Calculations with r2SCAN in VASP 6.6.1 are made for one candidate at a time to find which of 11 crystals of space group R3m that contain selenium has a density of 6.667 g/cm³ to within 0.070 g/cm³.

The known mean atomic mass of each candidate is listed below.

| candidate | mean atomic mass (u) |
|---|---|
| AlAuSe2 | 95.47 |
| Ga4CdSb4Se | 95.73 |
| Sn2Pb3Te4Se | 144.84 |
| Cs2CdSeSO6 | 53.20 |
| MgZnCd2Se4 | 78.80 |
| Zn3Cd2Se4S | 76.89 |
| CdSnSeS | 85.54 |
| ZnAlAsSe | 61.56 |
| Zn2Cd3Se5 | 86.28 |
| Cd7Se3S4 | 82.29 |
| Cd5Hg3Se4S4 | 100.50 |

For crystals of space group R3m that contain selenium, earlier results link a higher mean atomic mass to a mostly higher density. The next candidate is chosen on that basis.

First candidate: ZnAlAsSe. Calculated density: 4.492 g/cm³. Below target. The next candidate, Sn2Pb3Te4Se, has a higher mean atomic mass of 144.84 u and returns 7.350 g/cm³. This is too high, so a crystal with a lower mean atomic mass is next: Ga4CdSb4Se, with 95.73 u. It gives 5.505 g/cm³. Too low. Moving to a higher mean atomic mass, Cd5Hg3Se4S4 (100.50 u) is calculated and yields 6.086 g/cm³. Status after four runs: no crystal found. The results and the search rule place the mean atomic mass of the wanted crystal between 100.50 u and 144.84 u, and no remaining candidate has a mean atomic mass there. Closest so far: Cd5Hg3Se4S4, with 6.086 g/cm³.